Tuning the maximum zone-centre phonon frequency without LO shift of SiSnC2 (P-4m2) by varying the biaxial strain in the (100) plane

We look for the biaxial strain in the (100) plane that brings the maximum zone-centre phonon frequency without LO shift of SiSnC2 (P-4m2) to 697.4 cm⁻¹, with a tolerance of 1.0 cm⁻¹, using PBEsol calculations in VASP. The runs are restricted to -1, -0.5, 0, +0.5 and +1 %, and no other settings can be used.

The first run, at 0 %, gives 706.0 cm⁻¹. This is too high. With only one run it is not clear which way to go, so a second run is made at -1 %. It gives 718.6 cm⁻¹.

A straight line through the last two runs reaches the target at about +0.68 %. The nearest available setting is +0.5 %, which gives 699.8 cm⁻¹. Not far enough yet, so the next run goes further, to +1 %. The result is 693.7 cm⁻¹. Between +0.5 % and +1 % the result passes through 697.4 cm⁻¹, but neither setting gives a value within the tolerance. The nearer one is +0.5 %, with 699.8 cm⁻¹. On a straight line between the two results, the target would sit at approximately +0.70 %.

Below is a summary of all the runs, kept in the order in which they were made.

```
strain (%)  max. phonon at Γ, no LO shift (cm⁻¹)
0                                          706.0
-1                                         718.6
0.5                                        699.8
1                                          693.7
```